## Looking for the biaxial strain in the (0001) plane that gives Al2O3 (R-3c) the wanted in-plane stress

We want the in-plane stress of Al2O3 (R-3c) at -6.68 GPa, within 1.00 GPa, and need the biaxial strain in the (0001) plane that gets us there. Method: r2SCAN+D3(BJ), program: the unnamed code. The available settings are limited to -1.5, -0.75, +0.75 and +1.5 %, and the answer must be sought among these.

First run at -0.75 %: -4.72 GPa. -1.5 % is the next setting to try, since the current value is too high and more stretching needs more tensile stress. It comes out at -9.69 GPa. Neither -1.5 % nor -0.75 % gets within the tolerance of the target, although -6.68 GPa lies between their results and the two settings are neighbours. The nearer one is -0.75 %, with -4.72 GPa. A straight line through both results crosses -6.68 GPa at about -1.05 %.